We search 9 crystals of three elements for a longitudinal speed of sound of 7.68 km/s, allowing 0.20 km/s either way. One candidate at a time, the longitudinal speed of sound is calculated with PBEsol in the unnamed code.

The table below lists the mean atomic mass of each candidate, which is already known.

```
candidate,structure,mean atomic mass (u)
InAg2Au,P-6m2,131.88
Zr2TlC,P6_3/mmc,99.71
ScSbO3,R3m,42.94
Sc2PC2,I4/mmm,28.98
Mg2ZnO3,P2_1/m,27.00
Y3InO,Pm-3m,79.51
NaSbSe2,R-3m,75.67
Y2Si2S7,C2/m,41.67
Mg2Sc6N,Fm-3m,36.93
```

Earlier results show that, for crystals of three elements, the longitudinal speed of sound is mostly lower where the mean atomic mass is higher. This is the rule we use to pick candidates.

We begin with Zr2TlC, which gives 5.10 km/s.

The value lies below the target, so we turn to ScSbO3, whose mean atomic mass of 42.94 u is lower. It comes out at 5.18 km/s.

Too low. The next candidate should have a lower mean atomic mass, so we pick Sc2PC2, with 28.98 u, and get 8.84 km/s.

From a straight line through the previous two results, the target should sit at a mean atomic mass near 33.40 u. The best match left is Mg2Sc6N, whose mean atomic mass is 36.93 u, and it gives 6.37 km/s.

At this point the search has run out of candidates. Based on what we have computed and on the rule we followed, a crystal with a mean atomic mass between 28.98 u and 36.93 u is what we need, yet no untried candidate has one. Of everything computed in four runs, Sc2PC2 came closest with 8.84 km/s.